Finding the pressure at which RuPbO4 (Cmmm) reaches a target density

We want the pressure at which RuPbO4 (Cmmm) has a density of 8.37 g/cm³. A tolerance of 0.03 g/cm³ is allowed. The runs use PBE in VASP. The setting is limited to a fixed set. It can take 0, 4, 8 and 12 GPa, and nothing in between.

The search begins at 0 GPa, where the value is 7.93 g/cm³.

We try 8 GPa next, because the value is too low and pressure raises the density. The run gives 8.37 g/cm³. That is close enough to 8.37 g/cm³. We stop here.